## Determination of the share of Pb replaced by Sn at which MgPbSe2 (R-3m) attains a prescribed band gap

At which share of Pb replaced by Sn does the band gap of MgPbSe2 (R-3m) come to 0.579 eV, within 0.020 eV? Calculations with PBE, carried out in GPAW 26.7.0, are used to answer this. Runs are possible at 0, 33.3, 66.7 and 100 %, and at no intermediate or other setting.

The search begins at 0 %, where the result is 0.843 eV.

The first run, at the extreme setting, gave a value that was too high, which leaves only one direction open. The run at 66.7 % comes next and yields 0.575 eV.

The result at 66.7 %, 0.575 eV, lies within the tolerance. The search therefore ends after two runs.